I am looking for a crystal among 12 crystals of space group Immm that contain iron whose net spin moment per atom outside the frozen 4f shells is 1.287 μB, give or take 0.060 μB. Each candidate is calculated separately with PBE in VASP 6.6.1. From earlier calculations I already have the volume per atom of every candidate. They are listed here.

\begin{tabular}{lr}
\hline
candidate & volume per atom (Å³) \\
\hline
Tb3Fe4Pb4 & 22.25 \\
Ho3Fe4Ge4 & 17.11 \\
DyFe10Mo2 & 13.23 \\
ErIn6Fe6 & 17.39 \\
HoFe10Re2 & 13.07 \\
ErAl6Fe6 & 14.00 \\
Ho3Ga2Fe4Si2 & 16.95 \\
ErGa6Fe6 & 14.16 \\
SrTb2Fe6As6 & 16.44 \\
DyCr4Ga6Fe2 & 14.66 \\
HoV2Fe10 & 12.82 \\
TbV2Fe10 & 12.91 \\
\hline
\end{tabular}

Earlier results for crystals of space group Immm that contain iron show that those with a larger volume per atom mostly have a smaller net spin moment per atom outside the frozen 4f shells. This relation guides the choice among the candidates. The first candidate is Tb3Fe4Pb4, with a net spin moment per atom outside the frozen 4f shells of 0.909 μB. That is too low, so the next candidate should have a smaller volume per atom. I chose ErIn6Fe6, whose volume per atom is 17.39 Å³. It gives 0.979 μB. Since the result is below the target, I picked a crystal with a smaller volume per atom: SrTb2Fe6As6, at 16.44 Å³. It gives 0.000 μB. The rule of thumb fails for SrTb2Fe6As6, whose result is further from the target. I note that volume per atom is not decisive and go on. Since the result is below the target, I picked a crystal with a smaller volume per atom: HoV2Fe10, at 12.82 Å³. It gives 1.277 μB. This is the crystal I was looking for, so the search ends here.